## Finding a specified band gap among crystals that contain germanium

The question is which of 15 crystals that contain germanium has a band gap of 1.54 eV, within 0.10 eV. We calculate the band gap for one candidate at a time, with TPSS in VASP 6.6.1. Before these calculations, all structures were relaxed with PBE.

The table below lists the mean atomic mass of each candidate, which is already known.

| candidate | structure | mean atomic mass (u) |
|---|---|---|
| SiGe | Pmma | 50.4 |
| TiIr3Si3Ge | Pm | 97.7 |
| Si4GeSnO12 | C2 | 27.5 |
| GeO2 | P6_322 | 34.9 |
| Mo3Si5Ge | Cm | 55.7 |
| PdPt3Si3Ge | Pm | 106.1 |
| In2Ge2O7 | C2/m | 44.3 |
| MnGeS2 | C2/m | 47.9 |
| CaSiGe | R3m | 46.9 |
| FeNiGe | P6_3/mmc | 62.4 |
| Zr4Si3Ge | P2/m | 65.2 |
| SiGeO4 | P2_1/c | 27.5 |
| Hf3GeO8 | C2/m | 61.3 |
| GeC | zinc blende | 42.3 |
| Ge2TeS | Cm | 76.2 |

To guide the choice, we rely on a trend seen in earlier results for crystals that contain germanium: where the mean atomic mass is higher, the band gap is mostly smaller.

1. For SiGe, the first candidate, the band gap is 0.35 eV.
2. That is too low, so a crystal with a lower mean atomic mass is next: Si4GeSnO12, with a mean atomic mass of 27.5 u. It gives 3.88 eV.
3. From a linear estimate through the two most recent results, the target should lie at a mean atomic mass of about 42.7 u. The next candidate is GeC, with 42.3 u, and it gives 1.53 eV.

Hence this crystal is the one we set out to find, and the search ends.